Searching among crystals that contain potassium for a wanted band gap

The task is to find, among 10 crystals that contain potassium, one whose band gap is 3.2 eV, within 0.2 eV. Candidates are calculated one after another with HSE06 in VASP. Structural relaxation was done beforehand, with PBEsol. Here are the candidates with their known mean atomic masses:

| candidate | structure | mean atomic mass (u) |
|---|---|---|
| K2TaNbO6 | Fm-3m | 44.8 |
| K2InAgBr6 | Fm-3m | 78.0 |
| KCdF3 | cubic perovskite | 41.7 |
| KCrF3 | I4/mcm | 29.6 |
| KHClF | Ima2 | 23.6 |
| K2Cd2O3 | P2_1/c | 50.1 |
| KBe2BO3F2 | R32 | 17.1 |
| K4PbO4 | P-1 | 47.5 |
| KNaHgTe2 | P-4m2 | 103.6 |
| KNaI2 | R-3m | 79.0 |

We choose candidates with one rule in mind: in earlier results for crystals that contain potassium, those with a higher mean atomic mass mostly had a smaller band gap.

The first candidate is KNaHgTe2, with a band gap of 0.5 eV.

The result is below the target, which points to a crystal with a lower mean atomic mass. For K2InAgBr6, with a mean atomic mass of 78.0 u, the value obtained is 1.2 eV.

Because the result is too low, K2Cd2O3 is calculated next. Its mean atomic mass of 50.1 u is lower, and it yields 1.9 eV.

That's too low, so next is a crystal with a lower mean atomic mass: KCdF3, at 41.7 u. It gives 5.1 eV.

The linear estimate from the last two results points to a mean atomic mass near 46.7 u. The nearest remaining crystal is K4PbO4 (47.5 u), which gives 3.3 eV.

This crystal meets the target, and the search ends after five runs.